A screen of crystals of space group R-3m that contain iridium by density of states near the Fermi level

We looked for a crystal among 13 crystals of space group R-3m that contain iridium whose density of states near the Fermi level is 1.10 states/eV per atom, with a tolerance of 0.04 states/eV per atom. Each candidate was calculated in turn with r2SCAN in the unnamed code.

To guide the search, the table shows the known mean atomic mass of each candidate.

| candidate | mean atomic mass (u) |
|---|---|
| Ir3Sn2S2 | 125.46 |
| Mn2HgIr4Ge | 144.00 |
| IrMo | 144.09 |
| NiIr | 125.46 |
| Y4Zn2CuIr | 92.77 |
| PdIrO2 | 82.66 |
| Sc4Zn2CuIr | 70.79 |
| PtIr | 193.65 |
| IrRu | 146.64 |
| Al4CoIr2 | 78.76 |
| Ta4Fe2IrOs | 152.24 |
| Hf2Al3Ir | 105.02 |
| V2Ir3Ru3 | 122.72 |

Among crystals of space group R-3m that contain iridium, earlier results show that a higher density of states near the Fermi level is mostly found where the mean atomic mass is higher. This guided our choice.

First we calculated Y4Zn2CuIr: 0.49 states/eV per atom.

The value is below the target, so we picked Ta4Fe2IrOs, which has a higher mean atomic mass (152.24 u). Its result is 0.62 states/eV per atom.

This is lower than we want, so we went to PtIr, whose mean atomic mass of 193.65 u is higher. We get 1.26 states/eV per atom.

That is where we had to stop. Our results and the search rule point to a mean atomic mass somewhere between 152.24 u and 193.65 u, and none of the candidates left on the list sits in that range. PtIr came closest, with 1.26 states/eV per atom.